Which strain along [0001] under uniaxial stress brings the band gap of Mg4ZnO5 (R-3m) to 3.900 eV? We accept results within 0.005 eV. Each run is done with SIESTA at the vdW-DF level. The geometries come from an earlier relaxation with PBEsol. Only the settings -1.5, -1, -0.5 and 0 % are available for runs.

Run 1 is at 0 % and gives 3.793 eV. The opening run used one end of the settings. Its value is below what we want. Only the settings on one side can help now. With -1 %, the result is 3.868 eV. From a linear estimate, the target lies at about -1.43 %. We pick -1.5 %, the nearest available setting, and get 3.903 eV. The result falls within the tolerance. The search is done, with three runs in total.